# Searching among crystals of space group P3m1 for a chosen Debye temperature

Among 12 crystals of space group P3m1, we look for one with a Debye temperature of 163 K, within 10 K. The Debye temperature is calculated for one candidate at a time with PBEsol in GPAW. The starting point is the volume per atom of each candidate, which earlier calculations have already supplied:

```json
[
  {"candidate": "LuYO3", "volume per atom (Å³)": 12.87},
  {"candidate": "ZnCdSeS", "volume per atom (Å³)": 23.37},
  {"candidate": "TaWSiC", "volume per atom (Å³)": 12.99},
  {"candidate": "Cd2HgTe2S", "volume per atom (Å³)": 30.89},
  {"candidate": "AlAgS2", "volume per atom (Å³)": 17.91},
  {"candidate": "BeCd2Te2Se", "volume per atom (Å³)": 28.06},
  {"candidate": "BaGaGeH", "volume per atom (Å³)": 20.67},
  {"candidate": "Al3SbAsP", "volume per atom (Å³)": 24.02},
  {"candidate": "Ga2BiAs", "volume per atom (Å³)": 27.13},
  {"candidate": "SrGaGeH", "volume per atom (Å³)": 18.76},
  {"candidate": "CsTiTlCl6", "volume per atom (Å³)": 27.57},
  {"candidate": "MnFeNi", "volume per atom (Å³)": 10.27}
]
```

Previous results for crystals of space group P3m1 point to a pattern. Those with a larger volume per atom tend to have a lower Debye temperature, and this pattern steers the search.

Starting with ZnCdSeS, we find a Debye temperature of 239 K. This is too high, so the next candidate should have a larger volume per atom: Ga2BiAs, with 27.13 Å³. It gives 221 K. Too high, so we move to a larger volume per atom. The choice is Cd2HgTe2S, whose volume per atom is 30.89 Å³, and its result is 159 K. With this, the target of 163 K is met within the tolerance, and the search among the crystals is over.